Finding the strain along [001] under uniaxial stress that gives Sr2HfTiO6 (Fm-3m) the wanted mean nearest-neighbour distance

The question here is what strain along [001] under uniaxial stress brings the mean nearest-neighbour distance of Sr2HfTiO6 (Fm-3m) to 2.148 Å, to within 0.001 Å. Calculations with PBE in VASP 6.6.1 answer it. The settings we could run are -3.6, -2.4, -1.2 and 0 %. Nothing in between was computed.

At 0 % the result is 2.157 Å. The value so far is too high. Since stretching a crystal usually moves its atoms apart, the next run goes to -1.2 %, which gives 2.147 Å. That meets the target of 2.148 Å within the tolerance. The search is finished. If one wanted exactly 2.148 Å, interpolation points to about -1.08 %.